Selecting a crystal with a set maximum zone-centre phonon frequency without LO shift from crystals that contain zirconium

Which of 15 crystals that contain zirconium has a maximum zone-centre phonon frequency without LO shift of 717.3 cm⁻¹, within 20.0 cm⁻¹? Candidates are calculated one at a time with PET-OMAD-S in UPET.

The following bulk moduli come from earlier calculations on the candidates.

| candidate | structure | bulk modulus (GPa) |
|---|---|---|
| Zr3Hf2C5 | R-3m | 226.90 |
| ZrHfC2 | P4/mmm | 224.48 |
| ZrTiSn2S8 | C2/m | 38.74 |
| Zr3Mo3Si2 | R32 | 164.26 |
| ZrSn3S8 | R-3m | 40.61 |
| ZrWSi3Ge | Amm2 | 160.85 |
| Zr2Hf2TiN5 | I4mm | 246.64 |
| Zr2VCN2 | P3m1 | 249.30 |
| ZrVWC2 | R3m | 227.16 |
| ZrNb3Mo2N6 | P3m1 | 302.97 |
| ZrMoSi4 | Cmme | 152.86 |
| ZrTiTa2N4 | Pmm2 | 274.92 |
| ZrB | rock salt | 135.82 |
| ZrAlCu2 | Heusler | 127.18 |
| ZrHf5N6 | C2/m | 260.53 |

The choice is guided by earlier results for crystals that contain zirconium: a higher bulk modulus there mostly comes with a higher maximum zone-centre phonon frequency without LO shift.

The search starts with Zr2Hf2TiN5, whose maximum zone-centre phonon frequency without LO shift comes out as 635.7 cm⁻¹. The result lies below the target, so the search moves to a higher bulk modulus. ZrTiTa2N4, at 274.92 GPa, gives 689.7 cm⁻¹. The linear estimate from the last two results is a bulk modulus of about 289.37 GPa. The closest candidate left is ZrNb3Mo2N6, at 302.97 GPa, which gives 719.9 cm⁻¹. With this crystal the target 717.3 cm⁻¹ is met, and the search ends after three runs.